**Finding the biaxial strain in the (0001) plane that gives Ga2In2Se3S (P3m1) a chosen band gap**

For Ga2In2Se3S (P3m1), the question is at which biaxial strain in the (0001) plane the band gap reaches 0.41 eV, within 0.04 eV. Calculations with PBE+D3(BJ) in VASP 6.6.1 answer it one run at a time. The calculations can only be carried out at a fixed set of settings, namely -2.4, -1.2, 0, +1.2 and +2.4 %.

Starting at 0 %, the calculation returns 0.59 eV. That is too high, and a single run does not show which way to move, so a second run is made at -2.4 %. It gives 1.00 eV. Following a straight line through the latest two runs leads to roughly +1.1 %. At +1.2 %, the closest setting, the value is 0.41 eV. This result is within the tolerance, which brings the search to an end.